## Determination of the biaxial strain in the (001) plane required for a target volume per atom in K2AlAgCl6 (Fm-3m)

The biaxial strain in the (001) plane at which the volume per atom of K2AlAgCl6 (Fm-3m) reaches 25.99 Å³, within 0.04 Å³, was determined from PBE calculations performed with the unnamed plane-wave code. The available settings are restricted to -0.8, 0, +0.8 and +1.6 %.

The first calculation, performed at -0.8 %, yielded 25.91 Å³.

The value obtained so far was too low. Since stretching a crystal usually gives it more volume, the search moved to 0 %, which gave 26.12 Å³.

The search ends without a suitable setting. The target of 25.99 Å³ lies between the results for the neighbouring settings -0.8 % and 0 %, but neither of them is within the tolerance. The closest result, 25.91 Å³, is obtained with -0.8 %. Linear interpolation between the two results places the target at approximately -0.50 %.